# Screening crystals that contain nitrogen for a target transverse speed of sound

Task: find which of 11 crystals that contain nitrogen has a transverse speed of sound of 4.53 km/s, within 0.05 km/s. The transverse speed of sound is calculated for one candidate at a time, with PET-OMAD-S+D3(BJ) in UPET. The mean atomic mass of each candidate is already known:

```
candidate   structure  mean atomic mass (u)
AlB5P3N3           Cm                    18
Ga3AlN4          P3m1                    37
Sc2AlInN4        C2/m                    36
Mg4Si3SnN8       P3m1                    26
YGaN2          Pmc2_1                    47
ScAl2GaN4       P-42m                    28
AlGa3InN5          Cm                    42
Y2ScGaN4         R-3m                    44
ScInN2         P4/mmm                    47
YSc2Al2N5          Cm                    30
NaAlSi2N4         I-4                    20
```

Earlier results for crystals that contain nitrogen show that a higher mean atomic mass mostly goes with a lower transverse speed of sound. This guides the choice.

The first run is on ScAl2GaN4. It gives 4.25 km/s. Too low, so we look for a lower mean atomic mass. Mg4Si3SnN8 has 26 u. It gives 4.53 km/s. At 4.53 km/s, Mg4Si3SnN8 is close enough to 4.53 km/s. The search ends after two runs.